Find, with PET-OMAD-S+D3(BJ) in UPET, the biaxial strain in the (001) plane that gives CsCdF3 (cubic perovskite) a volume per atom of 17.02 Å³ within 0.03 Å³. The calculations can be run at -2.4, -1.6, -0.8 and 0 % and at no other setting.

Start at 0 %, which gives 17.39 Å³. Stretching a crystal usually gives it more volume. With the value too high, the search moves to -0.8 %, which gives 17.21 Å³. The last two runs, joined by a straight line, point to about -1.64 %. At -1.6 %, the closest available, the result is 17.03 Å³. This is within the tolerance of the target, so the search ends.